**Finding the pressure at which Ta2Nb2VN5 (C2/m) reaches a set lattice parameter a**

Question: which pressure gives Ta2Nb2VN5 (C2/m) a lattice parameter a of 10.0654 Å, within 0.0040 Å? It is answered by runs with PET-OMAD-S in UPET 0.3.1. Runs can be done only at 0, 3, 6 and 9 GPa.

At 0 GPa, the first run gives 10.0896 Å. Next step: 3 GPa, chosen because the value is too high and pressure usually shortens the lattice parameters. This run gives 10.0651 Å. Since this lies within the tolerance of the target value, no further runs are needed.